For TaNbAs2 (Imm2), we search for the biaxial strain in the (001) plane that brings the mean nearest-neighbour distance to 2.6227 Å. A result within 0.0020 Å counts as a match. The method is r2SCAN, and the program is VASP. Only the following settings are possible for the runs: -2.4, -1.2, 0, +1.2 and +2.4 %.

We begin with a run at 0 %. It gives 2.6168 Å.

It is known that stretching a crystal usually moves its atoms apart. The current value is too low, so the next setting was +2.4 %. This run gave 2.6293 Å.

The last two runs give a linear estimate of about +1.1 %. The nearest available setting is +1.2 %. It gives 2.6227 Å.

That is close enough to the target of 2.6227 Å. The search stops here.